Adjusting the strain along [0001] under uniaxial stress to set the volume per atom of LiNbS2 (P6_3/mmc)

Calculations with PET-MAD-S 1.6 in UPET were made to find at which strain along [0001] under uniaxial stress the volume per atom of LiNbS2 (P6_3/mmc) would come to 15.697 Å³, with a tolerance of 0.008 Å³. Calculations could be performed at -1.5, -1, -0.5 and 0 %, and at these settings alone.

The value obtained in the first run, at 0 %, was 15.866 Å³. The value obtained so far was too high. Since stretching a crystal usually gives it more volume, the next run used -1 %, which gave 15.754 Å³.

By a linear estimate through the last two points, the target lay at about -1.51 %. At -1.5 %, the nearest setting that could be used, the result was 15.696 Å³. Since the value was within the tolerance, the search concluded, having required three runs in all.

For reference, every run of this search is collected below in chronological order.

| strain (%) | volume per atom (Å³) |
|---|---|
| 0 | 15.866 |
| -1 | 15.754 |
| -1.5 | 15.696 |